We require a crystal, from 14 crystals that contain silicon, whose elastic constant C11 is 134 GPa (tolerance 10 GPa). Each candidate is calculated in turn with the unnamed code at the PBEsol level. Previous calculations provide the volume per atom for each candidate, as follows.

| candidate | volume per atom (Å³) |
|---|---|
| SnSiO4 (P-3m1) | 21.92 |
| Ni5SiAs (P4/mmm) | 11.48 |
| ZrPtRuSi2 (I-4m2) | 15.36 |
| Lu2CdSiO6 (R-3) | 11.46 |
| ZrSi5N8 (R-3m) | 9.22 |
| ScPdSi (P-62m) | 15.99 |
| ZnCu2SiSe4 (I-4) | 20.73 |
| HfNiSi4 (R-3m) | 15.22 |
| TaSiC2 (R3m) | 12.14 |
| Ru2SiGe (P4/mmm) | 12.91 |
| NbSiC2 (P3m1) | 12.10 |
| Ca6SiGeO2 (P4/mmm) | 20.29 |
| Co2RuSi6 (P-3m1) | 13.22 |
| HfTiSi (P4/nmm) | 16.73 |

The selection draws on earlier results for crystals that contain silicon, in which a larger volume per atom has mostly been accompanied by a lower elastic constant C11.

Starting with ZnCu2SiSe4, the elastic constant C11 comes out at 101 GPa.

Next comes Ca6SiGeO2, chosen for its smaller volume per atom of 20.29 Å³ because the last result was too low, and it yields 137 GPa.

This crystal fits the target, and the search stops here.